Calculations with rev-vdW-DF2 in VASP are used to search 8 crystals that contain magnesium for one with a formation energy of −1.57 eV/atom, within 0.06 eV/atom. Only one candidate is calculated at a time.

Earlier calculations provide the volume per atom for every candidate, as given in the following table.

```
candidate,structure,volume per atom (Å³)
MgAu2F12,P-4m2,15.52
Mg2CuGeO4,Cm,10.40
MgSnTeSe,P-6m2,35.81
Mg2CdSnO4,Pm,12.93
MgZnTe2,Amm2,27.86
MgGe2SnO4,I4mm,15.49
MgGe2O3,P4mm,15.23
Mg2CdSnSe4,Pmm2,27.61
```

For crystals that contain magnesium, earlier results indicate that the formation energy is mostly higher where the volume per atom is larger. This trend is used in choosing the next candidate. The first candidate chosen is Mg2CdSnSe4. Its formation energy is calculated as −0.53 eV/atom. This is too high, so a crystal with a smaller volume per atom is taken next: Mg2CdSnO4, whose volume per atom is 12.93 Å³. It gives −1.94 eV/atom. A straight-line estimate gives a volume per atom of approximately 16.78 Å³ for the target. Of the candidates left, MgAu2F12 lies nearest, at 15.52 Å³, and a value of −1.36 eV/atom is found. Drawing a straight line through the two most recent results places the target near a volume per atom of 14.58 Å³. The candidate closest to this is MgGe2O3 (15.23 Å³), which yields −1.61 eV/atom. Since the target of −1.57 eV/atom is met within the tolerance, this crystal is taken as the answer.